The aim was to find the biaxial strain in the (0001) plane at which Ga3InP4 (R3m) has an in-plane stress of -6.0 GPa, to within 0.5 GPa, using PBEsol calculations in VASP. The available runs are restricted to -3, -1.5, +1.5 and +3 %, and intermediate settings were not computed.

We started at +3 %, which gives 4.6 GPa.

Given that more stretching needs more tensile stress, a value that is too high points toward -1.5 %, and the run there gave -2.7 GPa.

A straight line through the last two runs reaches the target at about -3.5 %. The nearest available setting is -3 %, which gives -5.8 GPa.

This lies within the tolerance around the target of -6.0 GPa, so the search ends after three runs.